This search seeks the biaxial strain in the (0001) plane for which the minimum direct gap of YGa3O6 (R3) equals 2.94 eV within 0.01 eV. All runs are PBEsol calculations in VASP. All crystal structures had previously been relaxed using PBE. Only the settings -3, -2, -1 and 0 % are available for calculation.

Starting at -2 %, the result is 2.97 eV.
The value is too high. The direction is not yet known, so a further run is made at -1 %. It yields 2.92 eV.
The search stops at the neighbouring settings -2 % and -1 %. The target of 2.94 eV lies between the two results. Neither of them is within the tolerance. We report -1 % as the closest, with 2.92 eV. A straight-line estimate between the two gives about -1.4 %.